Runs with r2SCAN in VASP are used to find the biaxial strain in the (100) plane at which TiSi2GeO8 (Immm) reaches a strain normal to the plane of -0.65 %. A deviation of up to 0.10 % is accepted. Calculations are available only at -2, -1, +1 and +2 %.

The starting point is -1 %. There the value is 0.65 %.

A result that is too high calls for a change of setting. The change is chosen because a crystal that is stretched in a plane usually gets thinner across it. +1 % is taken next. It yields -0.59 %.

The result matches the target of -0.65 % within the tolerance. No further run is needed.